Runs with PBE in the unnamed plane-wave code determine at which strain along a shortest lattice vector under uniaxial stress the band gap of ZrHfSiGeTe8 (single layer) comes to 0.86 eV, within 0.01 eV. Runs are possible only at the following settings: -1, 0, +1 and +2 %.

First run at −1 %: 0.64 eV. The result of the first run, made at an end of the range, is too low. Only settings on one side are left, and 0 % comes next, giving 0.74 eV. A linear estimate through the last two results gives about +1.2 %. Nearest available is +1 %: 0.80 eV. By a straight line through the last two runs, the target lies near +2.0 %. At +2 %, the nearest available setting, the result is 0.85 eV. That is close enough to the target, so the search stops here.